### Crystals that contain titanium: locating a crystal by its maximum zone-centre phonon frequency without LO shift

Target: maximum zone-centre phonon frequency without LO shift equal to 767.11 cm⁻¹ within 20.00 cm⁻¹, among 9 crystals that contain titanium. Method MACE-MPA-0+D3(BJ), code MACE 0.3.16, one candidate per run.

Each candidate already has a calculated volume per atom from earlier work. These are the values:

```
candidate           volume per atom (Å³)
Ca2ZrTiO6 (P4/mmm)                 12.93
Zr2TiSe3S3 (P3m1)                  22.07
BaCaTi2O6 (P4mm)                   12.41
ZrHfTi2Se8 (Pmm2)                  23.91
BaTi2PbO6 (Pmm2)                   12.95
ZrHfTi2Se8 (Pm)                    21.24
HfTiPb2O6 (P4mm)                   13.61
SrTi2PbO6 (P4mm)                   12.35
TiSnSeS3 (P3m1)                    21.62
```

Previous results for crystals that contain titanium say that a larger volume per atom mostly means a lower maximum zone-centre phonon frequency without LO shift, at least within this group. The search relies on that.

Starting with HfTiPb2O6, the maximum zone-centre phonon frequency without LO shift comes out as 737.62 cm⁻¹.

Since the value is too low, a smaller volume per atom is needed. BaTi2PbO6, with 12.95 Å³, gives 764.63 cm⁻¹.

That is close enough to 767.11 cm⁻¹ to be within the tolerance, so this crystal is the one sought.